The task is to find which of 10 crystals of three elements has a band gap of 2.15 eV, within 0.20 eV. We calculate the band gap one candidate at a time with PBEsol in the unnamed code. The table below lists the known mean atomic mass of each candidate.

```json
[
  {"candidate": "CsClO3 (R3m)", "mean atomic mass (u)": 43.27},
  {"candidate": "TiRu2Ge (P4/mmm)", "mean atomic mass (u)": 80.66},
  {"candidate": "LuTaO4 (P2/c)", "mean atomic mass (u)": 69.99},
  {"candidate": "Sc2SnTe (I-42d)", "mean atomic mass (u)": 84.06},
  {"candidate": "SiGe5N8 (R-3m)", "mean atomic mass (u)": 35.95},
  {"candidate": "TaAlW (P-6m2)", "mean atomic mass (u)": 130.59},
  {"candidate": "Hf2Nb2C3 (I4/mmm)", "mean atomic mass (u)": 82.69},
  {"candidate": "Li8SO3 (Pm-3m)", "mean atomic mass (u)": 11.30},
  {"candidate": "CoNi2Pd2 (R3m)", "mean atomic mass (u)": 77.83},
  {"candidate": "Ge2SnN4 (I-42d)", "mean atomic mass (u)": 45.71}
]
```

Earlier results show a trend within crystals of three elements. A higher mean atomic mass mostly comes with a smaller band gap, which points to the next candidate.

1. We start with Ge2SnN4, which gives 1.04 eV.
2. Below target. Next comes Li8SO3, with a lower mean atomic mass (11.30 u), and the result is 3.24 eV.
3. A straight line through the last two results puts the target at a mean atomic mass of about 28.35 u. The closest remaining candidate is SiGe5N8, at 35.95 u, and it gives 2.13 eV.

This crystal fits the target of 2.15 eV, and the search stops here.